## Matching a target estimated Vickers hardness within a set of crystals of space group P1

We searched 14 crystals of space group P1 for an estimated Vickers hardness of 7.33 GPa (within 0.10 GPa). The estimated Vickers hardness of each candidate was computed in turn with PET-OMAD-S in UPET.

Each candidate's volume per atom is already available from earlier calculations, and we list these values here.

| candidate | volume per atom (Å³) |
|---|---|
| Al3GaIn8P12 | 23.595 |
| Al3Ga2InAs3P3 | 22.347 |
| Al3Ga2InSb6 | 29.723 |
| Ga5InAs2P4 | 21.757 |
| Si22GeSn | 20.617 |
| Ga7Sb3As2P2 | 24.106 |
| Ga4In2SbAs3P2 | 24.410 |
| Al5GaIn6As2P10 | 23.142 |
| AlIn5AsP5 | 24.917 |
| Ga7Sb3As3P | 24.559 |
| Ga4In2Sb3AsP2 | 26.249 |
| AlGaIn8As4P6 | 25.353 |
| Al6Ga4In2As3P9 | 21.718 |
| Si8Ge2SnC | 19.272 |

Among crystals of space group P1, a larger volume per atom has mostly gone together with a lower estimated Vickers hardness in earlier results. This trend guides which candidate we try next.

Calculating Al3GaIn8P12 first, we find an estimated Vickers hardness of 4.99 GPa. Since the value is too low, the next candidate should have a smaller volume per atom. We chose Si8Ge2SnC, with 19.272 Å³, and found 7.39 GPa. This meets the target of 7.33 GPa within the tolerance, so the search ends with this crystal.